We calculate the electronic permittivity of 15 crystals that contain fluorine one by one with PBEsol in VASP until one reaches 2.348 within 0.080.

The table shows the band gap of every candidate, taken from earlier calculations.

```
candidate,structure,band gap (eV)
BeF2,P6_222,8.12
Cs3RbF4,Im-3m,6.05
CsKSiF6,F-43m,7.15
SnF2,rutile,2.48
CaHgF4,P4/nmm,1.98
K2CaF4,I4/mmm,5.96
CaIF,P4/nmm,4.05
NaInF4,R-3m,4.11
SnF2,P4_12_12,3.10
BiOF,R-3m,2.92
Na2MgF4,I4/mmm,5.84
Na2PtF6,P-3m1,2.26
AlInF6,R-3,5.20
RbAsF6,R-3,5.21
Ba3SrF8,Pm-3m,6.52
```

The choice follows a trend from earlier results for crystals that contain fluorine: where the band gap is larger, the electronic permittivity is mostly lower.

The first candidate is SnF2 (P4_12_12), and its electronic permittivity comes out at 3.676.

The result is too high, so we move to a crystal with a larger band gap: K2CaF4, with 5.96 eV. It gives 2.015.

By linear estimate from the last two results, the target lies near a band gap of 5.39 eV. The closest remaining candidate, RbAsF6 at 5.21 eV, gives 2.032.

The last value lies below the target, so the next candidate needs a smaller band gap. We choose NaInF4 (4.11 eV), which gives 2.353.

This is the crystal in question, and the search ends after four runs.